Among 9 crystals that contain hafnium, one with a density of 7.0 g/cm³, within 0.1 g/cm³, was sought. Candidates were calculated one after another with rVV10, using the unnamed code.

The candidates are listed below with their known mean atomic mass.

| candidate | mean atomic mass (u) |
|---|---|
| HfMoTe2Se2 (P3m1) | 114.60 |
| HfMoTe2Se2 (P2/m) | 114.60 |
| HfSe2 (CdI2 type) | 112.14 |
| HfPdPbO4 (I4mm) | 79.44 |
| Zr2Hf3Se7S3 (P3m1) | 91.13 |
| HfTi2GeSe8 (Pmm2) | 81.55 |
| HfMoTe4 (Pm) | 130.81 |
| HfSn2Se2S4 (C2/m) | 78.01 |
| Hf3TiS8 (P-3m1) | 69.98 |

The search was guided by a trend seen earlier for crystals that contain hafnium: where the mean atomic mass was higher, the density was mostly higher as well.

The calculation for HfMoTe2Se2 (P2/m), the starting candidate, gave 7.4 g/cm³. The result was too high, so a crystal with a lower mean atomic mass was taken next: HfSe2, whose mean atomic mass is 112.14 u. It gave 7.2 g/cm³. Since the value exceeded the target, the next candidate was HfTi2GeSe8, with a lower mean atomic mass of 81.55 u. Its result was 5.4 g/cm³. Too low. The search moved to a higher mean atomic mass and chose Zr2Hf3Se7S3, at 91.13 u, which gave 6.1 g/cm³. After four runs, the search ended without a match. The results so far and the rule that guided the search placed the mean atomic mass of the wanted crystal between 91.13 u and 112.14 u, but none of the untried candidates fell in that range. The closest result was that of HfSe2, at 7.2 g/cm³.